Runs with MACE-MPA-0 in MACE 0.3.16 determine at which biaxial strain in the (001) plane the volume per atom of VF2 (rutile) comes to 12.92 Å³, within 0.02 Å³. Runs can be made at -1, -0.5, 0, +0.5 and +1 % and at no other settings.

The run at 0 % comes first and gives 13.02 Å³. Because stretching a crystal usually gives it more volume, a value that is too high points to the next setting, -1 %. It gives 12.84 Å³. By linear estimate from the last two runs, the target lies at about -0.56 %. The run at -0.5 %, the nearest setting available, gives 12.93 Å³. This lies within the tolerance, and the search is complete.